For K2NbSbO6 (Pmm2), the biaxial strain in the (100) plane is to be found at which the band gap equals 1.28 eV within 0.03 eV. Runs are made with RPBE in VASP 6.6.1. Structural relaxation was carried out in advance with PBEsol. Only the settings -3, -2, -1 and 0 % can be used for runs.

The search is begun at 0 %, where 0.71 eV is found.

The first run was made at an extreme of the available settings, and the value obtained was too low. Only the settings on one side therefore remain, and -1 % is taken next. It gives 0.88 eV.

A straight line through the last two runs reaches the target at about -3.4 %. The nearest available setting, -3 %, gives 1.29 eV.

Agreement with the target within the tolerance is reached, and the search is closed, three runs having been made.